## Screening of crystals of four elements by formation energy

A search was made among 9 crystals of four elements for a formation energy of −0.50 eV/atom, within 0.08 eV/atom, with each candidate calculated in turn using PBEsol in VASP 6.6.1. Values of the volume per atom for each candidate were available from earlier calculations and are listed in the following table.

\begin{tabular}{lr}
\hline
candidate & volume per atom (Å³) \\
\hline
NbPb2BiO6 (Amm2) & 16.8 \\
HfTiZnPd (P4mm) & 16.3 \\
In2AgAu11Sn2 (I4/mmm) & 18.2 \\
ScAl3Ga4P8 (Fmm2) & 20.9 \\
Cs2CoAgF6 (Fm-3m) & 16.3 \\
Cu2HgSnSe4 (I-42m) & 24.2 \\
Ca2ZrTiO6 (Amm2) & 13.0 \\
Ta2NbSbO10 (Pm) & 16.5 \\
Ni3PdSi2Ge2 (Pm) & 13.2 \\
\hline
\end{tabular}

The choice of candidates was guided by earlier results for crystals of four elements, in which the formation energy was mostly higher where the volume per atom was larger.

1. The first calculation, for NbPb2BiO6, yielded −1.71 eV/atom.
2. Being too low, the result led to the choice of ScAl3Ga4P8, a crystal with a larger volume per atom of 20.9 Å³, which yielded −0.50 eV/atom.

With this result the search was complete, as the crystal met the target.